### Setting the biaxial strain in the (001) plane for a target density in MgScS2I (I-4m2)

At which biaxial strain in the (001) plane does the density of MgScS2I (I-4m2) reach 3.001 g/cm³, to within 0.004 g/cm³? Calculations with BLYP in VASP answer the question. The available runs cover -1.5, -0.75, 0, +0.75 and +1.5 % and nothing in between.

Starting from -0.75 %, the calculation gives 3.068 g/cm³. So far the result is too high, and stretching a crystal usually lowers its density. That points the search toward 0 %, where the value becomes 3.046 g/cm³. The last two results, joined by a straight line, suggest about +1.53 %. At +1.5 %, the nearest setting on offer, the value is 3.003 g/cm³. This lies close enough to the target to end the search.